Using r2SCAN in the unnamed code, the elastic constant C11 of 8 crystals that contain barium is calculated one at a time until one comes to 273.8 GPa, within 8.0 GPa.

We already have the mean nearest-neighbour distance of each candidate from earlier calculations. I have listed them here:

| candidate | mean nearest-neighbour distance (Å) |
|---|---|
| BaSrTi2O6 (R3m) | 2.055 |
| BaTiO3 (R3m) | 2.052 |
| BaGeO3 (cubic perovskite) | 2.121 |
| BaTiO3 (cubic perovskite) | 2.162 |
| BaS (rock salt) | 3.213 |
| BaSiO3 (cubic perovskite) | 2.052 |
| BaTiSe3 (cubic perovskite) | 2.736 |
| BaTiS3 (cubic perovskite) | 2.609 |

For crystals that contain barium, earlier results suggest that the mean nearest-neighbour distance and the elastic constant C11 mostly move in opposite directions: a larger mean nearest-neighbour distance tends to mean a lower elastic constant C11. I chose the candidates with this in mind.

First came BaSrTi2O6. Its elastic constant C11 came out at 283.4 GPa. That is too high, so the next candidate has a larger mean nearest-neighbour distance: BaGeO3, with 2.121 Å. It gave 276.2 GPa. Since that is close enough to 273.8 GPa, this crystal is the one the search was meant to find, and the search ends after two runs.